At which biaxial strain in the (0001) plane does Zn3GaInO6 (R3m) have a volume per atom of 12.107 Å³, within 0.020 Å³? This is determined with PBEsol calculations in VASP. Runs are possible only at 0, +1.2, +2.4 and +3.6 %.

At 0 %, the result is 11.804 Å³. Stretching a crystal usually gives it more volume. As the value is too low, +1.2 % is the next setting to try. It gives 11.958 Å³. A straight line through the last two runs reaches the target near +2.4 %. The nearest available setting, +2.4 %, gives 12.109 Å³. The target is met within the tolerance, which ends the search.